This section seeks the pressure for which TaSiC2 (P6_3mc) attains a mean nearest-neighbour distance of 1.9632 Å, allowing a deviation of 0.0020 Å. The mean nearest-neighbour distance is calculated with PET-OMat-S using UPET. Runs were possible at 0, 3, 6, 9 and 12 GPa only, and the discussion below is confined to these settings.

A first run is made at 0 GPa, yielding 1.9677 Å. At 6 GPa, the calculation gives 1.9470 Å. This setting was selected because the preceding value was too high and because pressure usually brings the atoms closer together. As the target is enclosed by the results at 0 GPa and 6 GPa, the search continues at 3 GPa, which lies within this interval, and gives 1.9570 Å. No available setting reproduces the target of 1.9632 Å within the tolerance. The target lies between the results for the neighbouring settings 0 GPa and 3 GPa, yet neither is sufficiently close. The nearer of the two is 0 GPa, with 1.9677 Å, and a linear interpolation between the two results reaches the target at approximately 1.3 GPa.